Finding a crystal of the desired work function among films that contain nickel

We looked for a crystal with a work function of 4.208 eV, within 0.050 eV, among 12 films that contain nickel. Each candidate was calculated in turn with r2SCAN in the unnamed plane-wave code.

The mean nearest-neighbour distance of each candidate was known from earlier calculations and is listed in the following table.

```json
[
  {"candidate": "Ni3S2(0001)", "crystal structure": "R32", "film": "9.5 Å", "mean nearest-neighbour distance (Å)": 2.2098},
  {"candidate": "NiCuAgSn(110)", "crystal structure": "F-43m", "film": "4.4 Å", "mean nearest-neighbour distance (Å)": 2.5820},
  {"candidate": "Ba3Ni3Cl4F14(11-20)", "crystal structure": "–", "film": "11 Å, Cl at the surface", "mean nearest-neighbour distance (Å)": 2.0208},
  {"candidate": "Ni2SbAs(11-20)", "crystal structure": "P-6m2", "film": "3.8 Å", "mean nearest-neighbour distance (Å)": 2.3466},
  {"candidate": "HfCoNiSi2(010)", "crystal structure": "C2/m", "film": "3.7 Å", "mean nearest-neighbour distance (Å)": 2.2988},
  {"candidate": "LuNi2Ge2(100)", "crystal structure": "I4/mmm", "film": "8.1 Å", "mean nearest-neighbour distance (Å)": 2.4167},
  {"candidate": "Al3NiRu(110)", "crystal structure": "I4mm", "film": "8.6 Å", "mean nearest-neighbour distance (Å)": 2.4605},
  {"candidate": "Ni3Sn(100)", "crystal structure": "Pmmn", "film": "8.4 Å", "mean nearest-neighbour distance (Å)": 2.5224},
  {"candidate": "HfNiGe(110)", "crystal structure": "half-Heusler", "film": "10.2 Å", "mean nearest-neighbour distance (Å)": 2.4559},
  {"candidate": "NiSi2(100)", "crystal structure": "I4/mcm", "film": "11.0 Å", "mean nearest-neighbour distance (Å)": 2.3292},
  {"candidate": "NiPtSi2(010)", "crystal structure": "Pmc2_1", "film": "17.2 Å", "mean nearest-neighbour distance (Å)": 2.3149},
  {"candidate": "NiCu5(100)", "crystal structure": "C2/m", "film": "6.1 Å", "mean nearest-neighbour distance (Å)": 2.4854}
]
```

Among films that contain nickel, a larger mean nearest-neighbour distance had mostly gone with a smaller work function in earlier results. The choice of candidates followed this trend. For NiPtSi2(010), the first candidate, the work function was 4.706 eV. Too high a value led to HfNiGe(110), whose mean nearest-neighbour distance of 2.4559 Å was larger. The calculation gave 4.164 eV. It was thus the crystal that had been looked for, with a result matching the target of 4.208 eV.